The task is to find, among 15 crystals of four elements, one with an effective hole mass of 1.36 mₑ (within 0.06 mₑ). Candidates are calculated one by one using PBE+D3 in SIESTA 5.4.2. The structures come from an earlier relaxation with PBE. From earlier calculations, we already know the band gap of every candidate. The table lists them.

```
candidate    structure  band gap (eV)
Si4GeSnN8           Pm          2.833
ZnCdHgS3            Cm          0.800
AlGaIn2Se6          Cm          0.528
KLaSn2O6        P4/mmm          0.928
Zn2Cd3TeSe4         Cm          0.710
Cs2CdSnI6         P4/m          0.763
ZnAl6SiN8           Pm          3.548
AlGaIn2O6           R3          1.895
MgZn2CdO4          R3m          0.557
Li8SiGeO8         Amm2          4.445
AlGaInAs3           Cm          0.439
Mg3Zn3Cd2O8       P3m1          0.716
Al10SbAsP8          Pm          0.386
Mg2SiSnN4          I-4          2.135
Ga10SbAsP8          Pm          0.399
```

Among crystals of four elements, a larger band gap has mostly gone with a larger effective hole mass in earlier results. That guides the choice here. Candidate one is Al10SbAsP8, which gives 0.32 mₑ. The result is too low. We move to Mg2SiSnN4, whose band gap is larger at 2.135 eV, and get 1.08 mₑ. The linear estimate is a band gap of about 2.779 eV. Si4GeSnN8, whose band gap is 2.833 eV, comes nearest and gives 1.39 mₑ. With 1.39 mₑ, Si4GeSnN8 is close enough to 1.36 mₑ. The search took three runs.